Which biaxial strain in the (111) plane gives SnO2 (Pa-3) a minimum direct gap of 2.2 eV, to within 0.1 eV? Runs with GLLB-SC in GPAW settle the question. The structures come from an earlier relaxation with PBE, not with the method used here. Only the settings -2, -1, 0, +1 and +2 % are available for runs.

A first calculation at 0 % gives 2.4 eV.

This lies too high. To learn which way the value moves, a second run at -2 % follows, giving 2.6 eV.

The last two runs, joined by a straight line, suggest about +2.0 %. The closest available choice is +2 %, and it yields 1.9 eV.

The runs at 0 % and +2 % enclose the target. The next run, at +1 % in between, yields 2.1 eV.

With this result the search is complete.